Search for a specified band gap among crystals of space group P4mm

This memo describes a search among 9 crystals of space group P4mm for one with a band gap of 4.7 eV, within 0.1 eV. Candidates are calculated one by one with HSE06@PBE in GPAW 26.7.0. All crystal structures had been relaxed with r2SCAN+rVV10 before the present calculations were made. The mean atomic masses of the candidates are known beforehand and are tabulated below.

```
candidate,mean atomic mass (u)
ZnSn3O4,60.7
Ca2GeSnF8,35.3
MgSnO2,43.8
MgSn5S6,67.5
CdPbO2,87.9
Ba2GeSnF8,51.5
GeSnPb2F8,63.1
ZnCdSn2O4,59.9
ZnPbO2,76.1
```

For crystals of space group P4mm, earlier results indicate that the band gap is mostly smaller where the mean atomic mass is higher. This trend is used to select the next candidate.

For MgSnO2, the first candidate, the calculated band gap is 2.3 eV.

To raise the result, the next crystal has a lower mean atomic mass: Ca2GeSnF8, at 35.3 u. Its calculation gives 4.7 eV.

This crystal matches the target of 4.7 eV within the tolerance. The search ends after two runs.